A series of rev-vdW-DF2 calculations with VASP 6.6.1 was used to identify the biaxial strain in the (001) plane at which the mean nearest-neighbour distance of WMoTe3S (Pmc2_1) comes to 2.587 Å, within 0.001 Å. Calculations are available only at the following settings: 0, +1, +2 and +3 %.

The first setting, 0 %, gives a value of 2.575 Å. It is known that stretching a crystal usually moves its atoms apart. As the value so far was too low, the search moved to +1 %, where the result was 2.581 Å.

A linear estimate from the last two results places the target near +2.0 %. At the closest available setting, +2 %, we obtain 2.587 Å. The tolerance is thus satisfied, and the search terminates after three runs.